### Finding the strain along [100] under uniaxial stress that gives Ga5InAs3P3 (Pm) the wanted density

Using VASP 6.6.1 with PBEsol, I searched for the strain along [100] under uniaxial stress at which the density of Ga5InAs3P3 (Pm) comes to 4.98 g/cm³, within 0.01 g/cm³. Calculations were possible at -4.5, -3, -1.5 and 0 %, and at no other settings.

At 0 % the result is 4.87 g/cm³.

Stretching a crystal usually lowers its density. Given that the value is too low, -1.5 % is the sensible next setting, and it gives 4.91 g/cm³.

A straight line through the last two runs reaches the target at about -4.1 %. The nearest available setting is -4.5 %, which gives 4.98 g/cm³.

This one is inside the tolerance, and the search ends with three runs.